We searched among 11 films with (11-20) faces for one with a surface energy of 0.38 J/m², within 0.07 J/m², calculating the surface energy of one candidate at a time with r2SCAN in the unnamed code.

Earlier calculations had given the mean nearest-neighbour distance for every candidate. These values are collected in the following table.

```
candidate           crystal structure   film  mean nearest-neighbour distance (Å)
ScCu2N2Cl(11-20)                P-6m2  4.8 Å                               1.9772
AlGaSbP(11-20)                    R3m  8.3 Å                               2.4243
Re3N(11-20)                     P-6m2  5.6 Å                               2.1348
Ce2AsN(11-20)                    R-3m  3.8 Å                               2.3823
AgPtBi2(11-20)                  P-3m1  8.9 Å                               2.7808
ZnAl4As4Se(11-20)                 R3m  8.0 Å                               2.4085
SrCaCu2P2(11-20)                P-3m1  6.0 Å                               2.4786
ZrV2CN2(11-20)                   P3m1  6.1 Å                               1.9440
Cd4TeS3(11-20)                   R-3m  3.9 Å                               2.5218
CaCuP(11-20)                 P6_3/mmc  6.0 Å                               2.4461
Mg2Zn3TeSe4(11-20)                R3m  6.2 Å                               2.4646
```

Earlier data on films with (11-20) faces showed a larger mean nearest-neighbour distance mostly paired with a lower surface energy. The next candidate was chosen with this in mind. We began with AlGaSbP(11-20) and obtained 0.56 J/m². The last value exceeded the target, so Mg2Zn3TeSe4(11-20), with its larger mean nearest-neighbour distance of 2.4646 Å, was calculated next, giving 0.40 J/m². This crystal met the target within the tolerance, and the search ended after two runs.